CdAuSn2 (P-3m1): finding the right thickness of a film with (10-10) faces for a target mean nearest-neighbour distance

Looking for the thickness of a film with (10-10) faces that puts the mean nearest-neighbour distance of CdAuSn2 (P-3m1) at 2.794 Å to within 0.001 Å, using PBEsol calculations in VASP. The available settings are limited to 3.9, 7.8, 11.7 and 15.6 Å, and the answer must be sought among these.

At 3.9 Å the first run comes out at 2.777 Å. First run was at the edge of the available settings, and the value fell short. That leaves only settings on one side to try. Running 11.7 Å next: 2.786 Å. The last step helped but didn't reach the target. Next, 15.6 Å, with 2.794 Å. That matches 2.794 Å within the tolerance. Search finished.